You wanted to know what share of As replaced by P brings the lattice parameter c of CaAgAs (P-62m) to 4.2060 Å, give or take 0.0060 Å. I ran SevenNet-0 calculations in SevenNet to find out. We can run at 0, 33.3, 66.7 and 100 %, but not at anything in between or beyond those.

At 33.3 %, the starting point, the result was 4.2763 Å. That is above the target. To see which way the value moves, a second run was needed, and at 100 % it gave 4.2023 Å. That falls within the tolerance, so no further runs were needed. Interpolating between the runs, exactly 4.2060 Å would be reached at about 96.7 %.